### Finding the share of Cs replaced by Rb that gives CsI (CsCl type) a target linear thermal expansion coefficient at 300 K

We determine the share of Cs replaced by Rb at which the linear thermal expansion coefficient at 300 K of CsI (CsCl type) reaches 53.1 ×10⁻⁶/K within 0.2 ×10⁻⁶/K, using PBEsol calculations in Quantum ESPRESSO 7.5. Within this study, simulations are restricted to 0, 33.3, 66.7 and 100 %.

A first calculation at 100 % returns 53.9 ×10⁻⁶/K. Here the first setting, taken from one end of the range, gave too high a result. Consequently, the search moves to 33.3 %, which gives 53.1 ×10⁻⁶/K. The result agrees with the target of 53.1 ×10⁻⁶/K within the tolerance, and the search is complete.